## Search among crystals that contain oxygen for a given density

This section searches 11 crystals that contain oxygen for one with a density of 5.137 g/cm³ to within 0.200 g/cm³, calculating the density of each candidate in turn with MACE-MPA-0 in MACE 0.3.16. For all candidates the mean atomic mass is available in advance, as listed below.

| candidate | structure | mean atomic mass (u) |
|---|---|---|
| Ti3O5 | Cmcm | 27.9 |
| Sr2ScNbO6 | Amm2 | 40.9 |
| Ta3SbO10 | P4mm | 58.9 |
| HfSiO4 | P321 | 45.1 |
| TiSi2SnO8 | P3m1 | 29.2 |
| Mg3Cd5O8 | P3m1 | 47.7 |
| NaLiCu2O2 | Immm | 31.5 |
| YWO4 | Cmmm | 56.1 |
| NaHf2SbO6 | I-42m | 59.8 |
| MnGa2O4 | spinel | 36.9 |
| BaSrPb2O6 | P4/mmm | 73.5 |

In earlier results for crystals that contain oxygen, mean atomic mass and density mostly rise together, with a higher mean atomic mass corresponding to a higher density. Candidates are chosen accordingly. The search begins with NaHf2SbO6, for which the calculated density is 7.472 g/cm³. This is too high, so a crystal with a lower mean atomic mass is next: Sr2ScNbO6, with a mean atomic mass of 40.9 u. It gives 4.869 g/cm³. From the last two results, a linear estimate places the target at a mean atomic mass of about 42.8 u. The candidate nearest to this is HfSiO4, with a mean atomic mass of 45.1 u. It gives 3.640 g/cm³. With HfSiO4, the result moved away from the target instead of toward it. The mean atomic mass alone does not decide, and the search is continued. Since the result falls short of the target, the search turns to Ta3SbO10, whose mean atomic mass is higher, at 58.9 u. Its result is 5.156 g/cm³. This crystal satisfies the tolerance for the target value 5.137 g/cm³, which ends the search after four runs.